Goal: a volume per atom of 9.426 Å³ for TiN (rock salt), within 0.020 Å³, by adjusting the strain along [001] under uniaxial stress. Calculations: PET-OMAD-S, UPET 0.3.1. I have -3, -1.5, 0, +1.5 and +3 % to choose from when setting up runs, and nothing in between.

I began with 0 % and got 9.280 Å³. The result so far is too low. Since stretching a crystal usually gives it more volume, I moved to +1.5 %, which gives 9.370 Å³.

The linear estimate from the last two points is about +2.4 %. I ran the closest available setting, +3 %, and got 9.461 Å³. No available setting hits the target. The results for +1.5 % and +3 % bracket 9.426 Å³, yet both miss the tolerance. I note +3 % as the closest, at 9.461 Å³, and a linear interpolation puts the target at roughly +2.4 %.